A screen of films that contain silicon for a chosen ionisation energy

Which of 8 films that contain silicon has an ionisation energy of 4.972 eV, within 0.080 eV? The ionisation energy is calculated for one candidate at a time with HSE06 in VASP 6.6.1.

As a starting point, the table below gives the band gap of each candidate, taken from earlier calculations.

| candidate | crystal structure | film | band gap (eV) |
|---|---|---|---|
| CdSiN2(010) | Pna2_1 | 16.7 Å | 2.72 |
| LiInSi2O6(001) | C2/c | 7.6 Å | 3.28 |
| CdAg2SiTe4(100) | I-42m | 12.5 Å | 1.62 |
| SiGeN2O(010) | Cc | 8.5 Å | 3.86 |
| GaSiO3(11-20) | P-31m | 7.0 Å | 4.68 |
| SiN2(001) | Pa-3 | 6.7 Å | 4.67 |
| Cu2SiSeS2(010) | Imm2 | 5.5 Å | 1.68 |
| SiSn(10-10) | P-3m1 | 7.3 Å, H-capped | 1.59 |

Earlier results for films that contain silicon show that those with a larger band gap mostly have a higher ionisation energy. This tendency guides the choice among the candidates.

The first candidate is GaSiO3(11-20), with an ionisation energy of 8.134 eV.

This is too high, so a crystal with a smaller band gap comes next: SiSn(10-10), whose band gap is 1.59 eV. It gives 4.957 eV.

This crystal is therefore the one that was sought, and the search ends after two runs.